The strain along [001] under uniaxial stress needed for a set mean nearest-neighbour distance of InS (I4/mcm)

For InS (I4/mcm), find the strain along [001] under uniaxial stress that gives a mean nearest-neighbour distance of 2.7152 Å, within 0.0010 Å. Method SevenNet-0, program SevenNet. Runs are possible only at -0.75, 0, +0.75 and +1.5 %.

Run 1, at 0 %, gives 2.7242 Å. Value too high. Because stretching a crystal usually moves its atoms apart, the search moves to −0.75 %. Result: 2.7159 Å. The target of 2.7152 Å is met within tolerance, so the search stops here.